Which of these 15 crystals of space group F-43m that contain gold has an elastic constant C11 of 93 GPa, within 3 GPa? We find out by calculating one candidate after another with MACE-MPA-0 in MACE 0.3.16. The table lists the mean nearest-neighbour distance of every candidate, taken from earlier calculations.

| candidate | mean nearest-neighbour distance (Å) |
|---|---|
| AuPdPtSn | 2.837 |
| InAgAuPd | 2.863 |
| Ag2AuSn | 2.938 |
| Cr4AlAuS8 | 2.349 |
| InAgAu2 | 2.911 |
| AlNi2Au | 2.580 |
| Ni2AuSn | 2.706 |
| InAu4Sb | 2.988 |
| CoAuPtSn | 2.795 |
| MnAlFeAu | 2.634 |
| InCoAgAu | 2.803 |
| AgAu2Sn | 2.945 |
| InCo4AuSe8 | 2.437 |
| MnNiAuGe | 2.691 |
| InCuAgAu | 2.830 |

Earlier results for crystals of space group F-43m that contain gold show that those with a larger mean nearest-neighbour distance mostly have a lower elastic constant C11. That guides the choice here. Starting with Ni2AuSn, we get an elastic constant C11 of 107 GPa. Too high, so we go to a larger mean nearest-neighbour distance: InCoAgAu (2.803 Å), which gives 104 GPa. Since that is too high, we pick a crystal with a larger mean nearest-neighbour distance, namely InAgAu2 at 2.911 Å. It gives 81 GPa. A straight line through the last two results puts the target at a mean nearest-neighbour distance of about 2.855 Å. Of the candidates left, InAgAuPd comes nearest, at 2.863 Å, and gives 95 GPa. This crystal meets the condition, and the search ends here.